Target density of Al3GaSb4 (P-43m): scan in pressure

Calculations with UPET 0.3.1 at the PET-OMat-S level are used to find the pressure at which Al3GaSb4 (P-43m) has a density of 4.46 g/cm³ ± 0.03 g/cm³. Runs exist for 0, 1.5, 3 and 6 GPa only. Other settings are not covered.

The search starts at 0 GPa, which gives 4.38 g/cm³. The current value is too low. Since pressure raises the density, the next setting is 1.5 GPa, which gives 4.51 g/cm³. The target 4.46 g/cm³ is bracketed but not met. The results for 0 GPa and 1.5 GPa, two neighbouring settings, both miss the tolerance. 1.5 GPa is the closer of the two, with 4.51 g/cm³. A linear fit through both results meets 4.46 g/cm³ at about 0.9 GPa.